Search over biaxial strain in the (0001) plane for a set volume per atom in SnSe2 (CdI2 type)

The aim is to find the biaxial strain in the (0001) plane at which the volume per atom of SnSe2 (CdI2 type) reaches 24.96 Å³, to within 0.04 Å³. Calculations with revPBE+D3(BJ) in VASP 6.6.1 are used for this. Calculations are restricted to -1.2, 0, +1.2 and +2.4 %, with no values in between.

First run: 24.71 Å³ at 0 %. The value so far is too low. Since stretching a crystal usually gives it more volume, the next setting is +2.4 %, which gives 25.14 Å³. By a linear estimate the target lies at about +1.4 %. The nearest setting is +1.2 %, and it returns 24.95 Å³. This is within the tolerance, so the search ends.